Finding the strain along [001] under uniaxial stress that gives LuBi (rock salt) a chosen volume per atom

The aim of this experiment is to find the strain along [001] under uniaxial stress at which LuBi (rock salt) has a volume per atom of 29.832 Å³, with a tolerance of 0.010 Å³. The runs use PET-OMAD-S in UPET. The possible settings for a run are limited to -1.5, -1, -0.5 and 0 %, so the answer has to be found among these values.

We begin at −1.5 %, which yields 29.621 Å³. So far the result is too low. It is known that stretching a crystal usually gives it more volume. The search therefore continues with −1 %, and the calculation returns 29.695 Å³. A straight line through the last two runs reaches the target at about −0.07 %. The nearest available setting is 0 %, which gives 29.835 Å³. The deviation from the target is now within the tolerance. The search therefore ends after three runs.